**How we set the volume per atom of Al2GaSb2As (Imm2) by changing the pressure**

The question was at which pressure the volume per atom of Al2GaSb2As (Imm2) would reach 26.3 Å³, within 0.1 Å³, and we answered it with MACE-MPA-0 calculations in MACE. Only the settings 0, 1.5, 3, 4.5 and 6 GPa are admissible for the calculations.

We opened with a run at 4.5 GPa. It returned 25.8 Å³.

At this point the value was too low. We knew that pressure lowers the volume per atom, so we moved to 3 GPa, which gave 26.3 Å³. That was within the tolerance, so we stopped there.